Picking a crystal by its density among crystals of space group Pm that contain silicon

Which of these 15 crystals of space group Pm that contain silicon has a density of 7.659 g/cm³, within 0.300 g/cm³? We calculate the density one candidate at a time with PBEsol in GPAW 26.7.0.

For all candidates the mean atomic mass is known in advance:

\begin{tabular}{lr}
\hline
candidate & mean atomic mass (u) \\
\hline
HfTi2TaSi4 & 70.94 \\
NiPt2IrSi4 & 94.18 \\
CoNi3Si2Ge2 & 54.56 \\
CoNiPt2Si4 & 77.52 \\
Si8GeSnC10 & 26.81 \\
W2Mo2Si7Ge & 69.07 \\
Si3C3N8 & 16.60 \\
Ni2Pd2Si3Ge & 60.89 \\
CoNi2PtSi2Ge2 & 71.60 \\
Ti3TaSi3Ge & 60.18 \\
HfTaSiGe & 115.04 \\
Ni6Pd2Si7Ge & 52.14 \\
Si5Ge3 & 44.79 \\
ZrHf2IrSi4 & 94.10 \\
HfSi2GeO8 & 36.27 \\
\hline
\end{tabular}

The choice follows a trend seen for crystals of space group Pm that contain silicon. Earlier results show that a higher mean atomic mass mostly comes with a higher density.

Starting with NiPt2IrSi4, we get 11.176 g/cm³. Too high, which points to a lower mean atomic mass. Ti3TaSi3Ge, at 60.18 u, gives 6.692 g/cm³. From the last two results, a straight line gives a mean atomic mass of about 67.51 u. Closest among the rest is W2Mo2Si7Ge at 69.07 u, which gives 8.462 g/cm³. A straight line through the last two results puts the target at a mean atomic mass of about 65.04 u. The nearest remaining candidate is Ni2Pd2Si3Ge, at 60.89 u, and it gives 7.434 g/cm³. That matches the target 7.659 g/cm³ within the tolerance, so this is the crystal we wanted.